Which of 12 crystals of four elements has a band gap of 1.9 eV, within 0.1 eV? We answer this by calculating the band gap with optB88-vdW in SIESTA, one candidate after the other. The geometries used here come from an earlier relaxation with r2SCAN. For every candidate, the mean atomic mass is known beforehand and given below.

```
candidate,structure,mean atomic mass (u)
Lu4Zn2CuIr,R-3m,136
NbIrRu2O8,Imm2,51
HfVW2O8,P-4m2,60
Sr3HfTiO7,I4mm,50
Ba2MgSO6,Fm-3m,43
Cd3TeSeS,Imm2,96
YSc2In2N5,Imm2,48
YScInN3,C2/m,48
GaIn3Sb2As2,Cm,101
TiPbSO2,P4/mmm,64
LuSc2AlO6,P-6m2,39
In4Au4Sn3Sb,Pm,144
```

Earlier results for crystals of four elements show that those with a higher mean atomic mass mostly have a smaller band gap. This guides which candidate to try next.

The search begins with HfVW2O8, whose band gap is 0.0 eV. Since the value is too low, we pick LuSc2AlO6, whose mean atomic mass is lower at 39 u. The calculation gives 3.5 eV. Too high, so we choose a higher mean atomic mass. The next candidate is Sr3HfTiO7 (50 u), which gives 1.9 eV. This is the crystal the search was looking for.